### Finding the biaxial strain in the (001) plane at which NiO (rock salt) reaches a target in-plane stress

We determine at what biaxial strain in the (001) plane the in-plane stress of NiO (rock salt) comes to 3.518 GPa within a tolerance of 0.400 GPa. The calculations are carried out with PBEsol in VASP 6.6.1. The setup permits computations at -2, -1, +1 and +2 %, and no further settings are included in the series.

The first run, at +2 %, gives 4.501 GPa. As the current result is too high and more stretching needs more tensile stress, the search continues on the side this indicates, with +1 %. That run gives 2.430 GPa. Since +1 % and +2 % are adjacent settings whose results bracket the target of 3.518 GPa, and neither result falls within the tolerance, the search closes without success. The best available choice is +2 %, at 4.501 GPa, and the straight line joining the two results meets the target at about +1.5 %.